**Picking one of the crystals that contain sulfur by its band gap**

The goal is a band gap of 2.15 eV, within 0.08 eV, among 13 crystals that contain sulfur. The candidates are calculated one by one with PBE0@PBE in GPAW. These calculations start from structures that had already been relaxed with PBEsol. Each candidate's mean atomic mass is known in advance, as shown in the following table.

\begin{tabular}{lr}
\hline
candidate & mean atomic mass (u) \\
\hline
BeCd2S3 (P3m1) & 55.00 \\
RuS2 (Pnnm) & 55.06 \\
Cd3Te2S (I-4m2) & 104.08 \\
Zn2SeS (P3m1) & 60.45 \\
SiGeSn2Se4S4 (C2) & 65.19 \\
NaHS (Pbcm) & 18.69 \\
MgZn4CdS6 (C2) & 49.22 \\
Mg5HgTe5S (Cm) & 82.68 \\
MgGa2Se2S2 (C2) & 55.12 \\
MgZn2CdS4 (Pm) & 49.46 \\
Rb2SI3Br3 (R3m) & 91.49 \\
Zn2Be2Te3S (Cm) & 70.46 \\
GaInS3 (R3c) & 56.14 \\
\hline
\end{tabular}

For crystals that contain sulfur, earlier results suggest that the mean atomic mass and the band gap mostly move in opposite directions, so those with a higher mean atomic mass tend to have a smaller band gap. This guides the choice.

A first calculation for MgZn2CdS4 gives a band gap of 3.87 eV. Because the result is too high, we choose Mg5HgTe5S next, whose mean atomic mass of 82.68 u is higher. Its value is 2.97 eV. The target lies below this value. The next crystal should have a higher mean atomic mass, and Cd3Te2S, at 104.08 u, is chosen. Its result is 2.04 eV. The linear estimate from the last two results is a mean atomic mass of about 101.55 u, so we take Rb2SI3Br3, whose mean atomic mass of 91.49 u is nearest among those left. It gives 2.19 eV. With this result the search is complete, as this crystal is the one we set out to find.